## Crystals that contain scandium screened for a wanted bulk modulus

Among 12 crystals that contain scandium, we looked for a bulk modulus of 100.06 GPa, within 6.00 GPa. The bulk modulus was computed with LDA in Quantum ESPRESSO for one candidate at a time.

We list below the volume per atom of each candidate. The values come from earlier calculations.

| candidate | structure | volume per atom (Å³) |
|---|---|---|
| Sc3GaPb | Pm-3m | 24.0 |
| ScAg | CsCl type | 18.5 |
| ScInO3 | P6_3/mmc | 12.3 |
| Sc3InN | Pm-3m | 16.7 |
| ScAs | rock salt | 19.2 |
| ScPd2Sn | Heusler | 16.6 |
| ScAlGa2N4 | Cmmm | 9.3 |
| YScGaN3 | P3m1 | 11.3 |
| ScZr2B6 | R-3m | 9.8 |
| YSc2AlN4 | R3m | 10.9 |
| ScNiAs | half-Heusler | 15.4 |
| YSc2InN4 | Pmm2 | 12.0 |

The choice of candidates followed a trend from earlier results for crystals that contain scandium. In these, the bulk modulus mostly falls as the volume per atom rises.

The first candidate is ScZr2B6. Its bulk modulus is 245.10 GPa.

The result exceeds the target. ScAg, with its larger volume per atom of 18.5 Å³, gives 102.71 GPa.

The result lies within the tolerance. This crystal is the one sought for a target of 100.06 GPa, found after two runs.